Strain along [100] under uniaxial stress as a control on the volume per atom of SiGe2Sn (Pmm2)

The study seeks the strain along [100] under uniaxial stress at which SiGe2Sn (Pmm2) has a volume per atom of 25.47 Å³, within 0.01 Å³. We run GFN1-xTB in tblite to find it. Runs are available at -2.4, -1.6, -0.8 and 0 % and at no other setting.

A first calculation at -1.6 % gives 25.40 Å³. With the value too low, the study turns to the side that the physics favours, because stretching a crystal usually gives it more volume. It runs -0.8 % and obtains 25.47 Å³. This is within the tolerance, so the search ends.